This entry searches for the pressure at which BaO (rock salt) has a mean nearest-neighbour distance of 2.778 Å, within 0.002 Å. All runs use revTPSS in VASP. Runs are available only at 0, 1, 2 and 4 GPa.

Run 1 at 0 GPa gives 2.791 Å. Current value: too high. It is known that pressure usually brings the atoms closer together. That points to 2 GPa, which gives 2.767 Å. The last two runs, joined by a straight line, point to about 1.1 GPa. The closest available setting is 1 GPa, which gives 2.779 Å. That is close enough to 2.778 Å. Search done after three runs.